## Searching among crystals of four elements for a crystal with a chosen minimum direct gap

Calculations at the LDA level in VASP are used here to find, one by one, which of 13 crystals of four elements has a minimum direct gap of 0.908 eV, within 0.100 eV.

From earlier calculations, formation energy is already known for each candidate:

| candidate | formation energy (eV/atom) |
|---|---|
| AlInCdO4 (R3m) | -2.2306 |
| Ga2In4As3P3 (Cm) | -0.2362 |
| SrCaZr2O6 (Imm2) | -3.7056 |
| YSc3InN5 (Cm) | -1.7719 |
| Li5GaTeN2 (P4/mmm) | -0.6167 |
| Ga5InAs3P3 (P3m1) | -0.2988 |
| Zn4CdSnO6 (R3) | -1.5455 |
| ZrHfNi2Sn2 (R3m) | -0.7569 |
| LiNb2AgO6 (R3) | -2.4277 |
| Y2ScInN4 (R-3m) | -1.6085 |
| K2TaNbO6 (Fm-3m) | -3.0052 |
| RbKGe2O3 (R-3m) | -1.7312 |
| Ba4HfSnO8 (C2/m) | -3.1370 |

Guiding the choice is a rule from earlier results for crystals of four elements: as formation energy rises, minimum direct gap mostly falls.

Starting with Y2ScInN4, the calculation gives 1.366 eV. Since the result is above the target, ZrHfNi2Sn2 is chosen next for its higher formation energy of -0.7569 eV/atom. Its result is 0.905 eV. Here the result is within the tolerance around the target 0.908 eV, so this is the crystal sought.